Calculations with PBE+U in VASP were run on one candidate at a time to find which of 10 crystals of space group Pnma had a net spin moment per atom of 2.351 μB, within 0.100 μB. For each candidate, volume per atom was available from earlier calculations and is shown here.

```
candidate,volume per atom (Å³)
Gd3GaP3,23.0
GaNiBO4,9.3
VTlNiO4,11.3
CsCrSiO4,18.6
Eu2AlGe3,25.1
SrVInO4,12.8
GdGaRh,19.6
FeCuSiO4,11.3
Fe2BO4,10.3
GdMnO3,12.1
```

The choice was guided by earlier results for crystals of space group Pnma: in most of them, a larger volume per atom came with a larger net spin moment per atom. Starting with GdMnO3, the result was 0.600 μB. Being too low, the value called for a crystal with a larger volume per atom. GdGaRh, at 19.6 Å³, was chosen and gave 2.401 μB. Its result lay close enough to the target of 2.351 μB, so this was the crystal that was looked for.